The goal was to find, among 12 films that contain manganese, a crystal with a surface energy of 2.9 J/m², give or take 0.1 J/m². Candidates were calculated one by one with PBEsol in GPAW 26.7.0.

For each candidate, the mean nearest-neighbour distance was known from previous calculations. These values are collected in the following table.

| candidate | crystal structure | film | mean nearest-neighbour distance (Å) |
|---|---|---|---|
| MnSn2(101) | I4/mcm | 4.1 Å | 2.629 |
| MnZnCdTe3(010) | Imm2 | 6.6 Å | 2.654 |
| Mn2Sb(100) | P4/nmm | 3.9 Å | 2.623 |
| Mn2Ga5(100) | P4/mbm | 8.7 Å | 2.548 |
| MnCdCoSi(110) | P4mm | 3.9 Å | 2.444 |
| Mn2AgPdAs2(001) | P-4m2 | 19.5 Å | 2.614 |
| MnBi(10-10) | NiAs type | 11.0 Å | 2.767 |
| Mn2AlB2(100) | Cmmm | 4.3 Å | 1.999 |
| NbMnP(010) | Pnma | 7.1 Å | 2.371 |
| MnAu2(110) | I4/mmm | 4.7 Å | 2.735 |
| TiMnGa2(110) | Pmmm | 6.6 Å | 2.617 |
| MnAlFe2(110) | Heusler | 7.9 Å | 2.394 |

Earlier results for films that contain manganese showed that those with a larger mean nearest-neighbour distance mostly had a lower surface energy, and this guided the choice. MnAu2(110) was calculated first. Its surface energy came to 1.2 J/m². With the result too low, the next pick was NbMnP(010), whose mean nearest-neighbour distance was smaller at 2.371 Å. It gave 2.9 J/m². With that result, the search had found its crystal after two runs.